### Finding the pressure that gives Cd2TeS (R3m) a chosen lattice parameter c

At which pressure does the lattice parameter c of Cd2TeS (R3m) come to 42.658 Å, within 0.020 Å? Calculations with PBEsol in VASP give the answer. Results can be looked up for the settings 0, 0.5, 1 and 1.5 GPa, but not for any intermediate setting.

Starting at 0 GPa, we obtain 42.801 Å. At this point the result is too high. It is known that pressure usually shortens the lattice parameters. The search therefore continues with 1 GPa, and the value becomes 42.539 Å. A straight line through the two latest points meets the target at roughly 0.55 GPa, so the next run is at the nearest available setting, 0.5 GPa. It yields 42.667 Å. The result lies within the tolerance, and no further runs are needed.